### YSe (rock salt): finding the biaxial strain in the (001) plane that gives a chosen volume per atom

We seek the biaxial strain in the (001) plane at which the volume per atom of YSe (rock salt) comes to 23.152 Å³, within 0.100 Å³. Each run is a calculation with MACE-MPA-0 in MACE. Runs are possible at -2.4, -1.2, 0, +1.2 and +2.4 % and at no other setting.

The search starts at 0 %, where the value is 24.092 Å³. The value so far is too high. It is known that stretching a crystal usually gives it more volume. The next setting is therefore -1.2 %, on the side this points to. It gives 23.592 Å³. A linear estimate from the last two runs puts the target near -2.3 %. We run at -2.4 %, the closest available setting, and obtain 23.095 Å³. This value is close enough to the target of 23.152 Å³. No further run is needed.